For InP (wurtzite), the question is which biaxial strain in the (11-20) plane brings the density to 4.85 g/cm³, within 0.01 g/cm³. This is answered by calculations with PBEsol in GPAW 26.7.0. Runs are limited to -3, -2, -1 and 0 %, and no intermediate settings are available.

A first calculation is made at 0 % and gives 4.79 g/cm³. Physically, stretching a crystal usually lowers its density. As the value so far is too low, the next run was made with −1 %, which yields 4.85 g/cm³. This agrees with the target of 4.85 g/cm³ within the tolerance, and the search ends after two runs.